Searching crystals that contain zinc for a chosen transverse speed of sound

Which of 11 crystals that contain zinc has a transverse speed of sound of 2.65 km/s, within 0.03 km/s? We answer this by calculating the transverse speed of sound with PBEsol in the unnamed code, one candidate after the other.

To guide the choice, here is the mean atomic mass of every candidate, known before the search.

| candidate | mean atomic mass (u) |
|---|---|
| ScZnCu (Cmcm) | 57.96 |
| Zn2AlCuTe4 (I-42m) | 91.46 |
| TiZnCuAgS4 (I-4) | 51.61 |
| ZnCo (P6/mmm) | 62.16 |
| ZnGaAu (half-Heusler) | 110.69 |
| Mg2Zn2SiGeS8 (C2/m) | 38.33 |
| ZnPt3 (Cu3Au type) | 162.66 |
| MgZn3Se4 (Cm) | 67.04 |
| ZnPbP2 (I-42d) | 83.63 |
| Zn6Se5S (C2/m) | 68.27 |
| Ba2ZnAsN (P2_1/m) | 85.79 |

The search is guided by a trend seen in earlier results for crystals that contain zinc. Those with a higher mean atomic mass mostly have a lower transverse speed of sound.

For the first candidate, Zn6Se5S, the calculation gives 2.50 km/s. The result is below the target. We move to a crystal with a lower mean atomic mass, ScZnCu at 57.96 u, and obtain 2.66 km/s. Its result is within the tolerance, so the search stops here with this crystal as the answer.